We want the strain along [0001] under uniaxial stress at which TaN (WC type) has a density of 14.65 g/cm³, give or take 0.02 g/cm³. I used PBE in the unnamed code to find it. Any run would have to use one of 0, +1.2, +2.4 and +3.6 %.

Starting at +1.2 %, I got 14.70 g/cm³.
Right now the value is too high. Since stretching a crystal usually lowers its density, I moved to +2.4 %. The value there is 14.59 g/cm³.
The search ends without a match. The results for +1.2 % and +2.4 % bracket 14.65 g/cm³, and there is no setting between these two. Still, neither is close enough. I would report +1.2 %, which gives 14.70 g/cm³ and is the closer of the two. A linear estimate puts the crossing at about +1.7 %.